## Matching a target band gap within crystals of four elements

A band gap of 1.629 eV, within 0.200 eV, is sought among 10 crystals of four elements. The band gap of each candidate is obtained separately from an LAK calculation in VASP 6.6.1. The geometries are taken from an earlier relaxation carried out with PBEsol.

What is known beforehand is the mean atomic mass of each candidate, as given below.

```
candidate          mean atomic mass (u)
HfTiSiN (R3m)                     67.11
GeSnTeSe (P4/mmm)                 99.48
Ca3SbPO8 (R3m)                    30.84
YInGeSe4 (I-4m2)                  84.61
CoPdPtSi3 (P4mm)                  74.11
SrZr2PbO6 (Fm-3m)                 57.33
CsRbZrF6 (P3m1)                   47.07
Zn2CdHgS4 (P3m1)                  71.50
Sc2TiBiO6 (R3)                    44.28
Sr2ZrSnO6 (P4/m)                  48.12
```

Within crystals of four elements, previous results suggest that a higher mean atomic mass usually comes with a smaller band gap, so the mean atomic mass serves as a guide.

1. First to be calculated is CsRbZrF6, which comes out at 7.693 eV.
2. The value is too high, which points to a higher mean atomic mass. The next choice, GeSnTeSe at 99.48 u, yields 0.000 eV.
3. A straight line through the last two results puts the target at a mean atomic mass of about 88.38 u. Of the candidates left, YInGeSe4 comes nearest, at 84.61 u, and gives 0.000 eV.
4. To bring the result up, a crystal with a lower mean atomic mass is needed, and Zn2CdHgS4, with a mean atomic mass of 71.50 u, gives 1.526 eV.

The result lies within the allowed deviation from the target, and this crystal ends the search.